Exercise: setting the density of CdSiAs2 (I-42d) by changing the share of As replaced by Sb

Here the task is to tune the share of As replaced by Sb until the density of CdSiAs2 (I-42d) is 5.307 g/cm³, within 0.010 g/cm³. The runs are done with PBEsol in VASP. The available runs cover 0, 25, 50, 75 and 100 %, and no other settings.

At 100 %, the first calculation gives 5.340 g/cm³. With 50 %, the next run gives 5.239 g/cm³. This is the only direction left, because the first run used the last setting at one end of the range and its value was too high. Drawing a straight line through the last two results, we expect the target at about 84 %. We run at the closest available setting, 75 %, and get 5.303 g/cm³. That meets the target of 5.307 g/cm³ within the tolerance, and the search ends.

The table gives the complete set of runs described above, from first to last.

```json
[
  {"share replaced (%)": 100, "density (g/cm³)": 5.340},
  {"share replaced (%)": 50, "density (g/cm³)": 5.239},
  {"share replaced (%)": 75, "density (g/cm³)": 5.303}
]
```